For CaF2 (fluorite), we searched for the thickness of a film with (111) faces at which the minimum direct gap equals 7.076 eV to within 0.004 eV, using PBEsol as implemented in FLEUR. Before these calculations, the structures were relaxed with a different method, r2SCAN. Only the settings 9.4, 12.6, 15.7 and 18.8 Å are accessible in these calculations.

A first run at 12.6 Å gives 7.055 eV. This falls short of the target. A second run, at 15.7 Å, is needed to see which way the value moves, and it gives 7.077 eV. This is within the tolerance of the target, and the search ends here.